### The in-plane stress of Cd2AgAuBi2 (R3m) as a function of biaxial strain in the (0001) plane: locating the target

This part of the work searches over biaxial strain in the (0001) plane for Cd2AgAuBi2 (R3m) until its in-plane stress matches 0.309 GPa to within 0.030 GPa, using SevenNet-l3i5 calculations in SevenNet 0.13.0. Runs are only possible at -1, -0.5, +0.5 and +1 %.

Starting from +0.5 %, we get 0.156 GPa.

Our current value is too low, and more stretching needs more tensile stress. That tells us which side to search, so the next setting was +1 %, giving 0.308 GPa. With that inside the tolerance, we can stop. The search used two runs altogether.